The aim here is to find the biaxial strain in the (0001) plane at which Mn5Si3 (P6_3/mcm) has an in-plane stress of −5.5 GPa to within 0.5 GPa. We address this with PET-MAD-S 1.6 in UPET 0.3.1. Runs are available at -1, -0.5, +0.5 and +1 % and at no other settings.

The first run, at +0.5 %, gives 2.6 GPa.
The value so far is too high. Since more stretching needs more tensile stress, the next run moved to −1 %, which gave −5.5 GPa.
This meets the target of −5.5 GPa within the tolerance, which concludes the search.